The task is to find, among 13 crystals that contain mercury, one whose mean nearest-neighbour distance is 3.0501 Å within 0.0200 Å. The mean nearest-neighbour distance comes from r2SCAN+D4 calculations in VASP 6.6.1, run for one candidate at a time.

Every candidate has a known mean atomic mass, shown in the following table.

```
candidate	mean atomic mass (u)
MgHgO2 (P3m1)	64.22
ZnCd2HgSe2S2 (R3m)	89.11
HgBr (I4/mmm)	140.25
Hg4Se3S (P-43m)	133.92
LaHg2 (P6/mmm)	180.03
ZnHgS2 (P-4m2)	82.52
CdHg3Te3S (Pmm2)	141.13
CdHg4S5 (I-4m2)	107.51
Hg4Te3Se (P3m1)	158.02
HgSCl (P2_1/m)	89.37
HgCl (I4/mmm)	118.02
MgHgTe2 (P3m1)	120.02
CdHg4Te5 (I-4m2)	155.28
```

For crystals that contain mercury, earlier results link a higher mean atomic mass to a larger mean nearest-neighbour distance in most cases. This is used to pick the next candidate.

The search begins with Hg4Te3Se, which gives 2.7741 Å.

The last result lies below the target. Going to a higher mean atomic mass, the choice is LaHg2 with 180.03 u, giving 3.0635 Å.

That result is within the tolerance of the target, so this is the crystal the search was after.